### Searching crystals that contain sulfur for a target shear modulus

Among 13 crystals that contain sulfur, the search looks for a shear modulus of 22.03 GPa, within 0.90 GPa. Each candidate receives its own calculation with HSE06+D3(BJ) in the unnamed plane-wave code.

Earlier calculations provide the formation energy of every candidate. The table shows these values.

```
candidate	structure	formation energy (eV/atom)
SiGe3S8	I-42m	-0.57
C4S3F4	P-1	-0.50
SiGeS4	I4_1/a	-0.66
Ga2SeS	Cm	-0.75
Ga4SeS3	Cm	-0.80
GaInSeS2	Cmc2_1	-0.81
Ga2S5	C2/m	-0.53
C4S3Br4	P-1	0.07
Si3GeS8	I-42m	-0.73
Ga4Se3S	Cm	-0.71
Ga2Se2S3	C2/m	-0.50
Ga2SeS4	C2/m	-0.59
CSO	R3m	-0.54
```

The search relies on a trend from earlier results for crystals that contain sulfur: where the formation energy is higher, the shear modulus is mostly lower.

The first result, for Ga4Se3S, is 24.40 GPa.

The result exceeds the target. The search moves to a higher formation energy and takes SiGeS4 (−0.66 eV/atom), which gives 22.63 GPa.

This crystal is the one the search looks for, so the search stops here.